### Crystals that contain chlorine: locating a crystal with a prescribed effective electron mass

Among 12 crystals that contain chlorine, the aim was to find one with an effective electron mass of 0.33 mₑ within 0.02 mₑ. The effective electron mass was calculated for one candidate at a time with r2SCAN in VASP. The geometries used here were taken from earlier relaxations with PBEsol. For each candidate, the band gap was already available from earlier calculations and is listed here.

```
candidate,band gap (eV)
Cs2ZnCl4 (P2_1/m),5.32
AlCuAsCl (R3m),1.55
Li4BrCl3 (C2/m),6.54
SnSbClO2 (Cmcm),1.84
CsPbBrCl2 (P4/mmm),2.01
Cs2Sn2I3Cl3 (P-4m2),0.43
Cs4ClF3 (Pm-3m),5.67
Cs3Sb2Cl9 (P321),2.45
KInBrCl (P4mm),2.97
Sr2SbCl (P3m1),1.54
LiInTl2Cl6 (P4/mmm),2.13
Mg2SbCl (P3m1),1.37
```

Candidates were selected using the trend found earlier for crystals that contain chlorine: a larger band gap mostly came with a larger effective electron mass.

1. The search began with LiInTl2Cl6, which gave 0.60 mₑ.
2. The result was too high, so a crystal with a smaller band gap was chosen next: Mg2SbCl, with a band gap of 1.37 eV. It gave 0.28 mₑ.
3. The straight line through the previous two results reached the target at a band gap of about 1.49 eV. Among those left, Sr2SbCl was nearest, at 1.54 eV, and its result was 0.34 mₑ.

This matched the target of 0.33 mₑ within the tolerance, so this crystal was the one being looked for.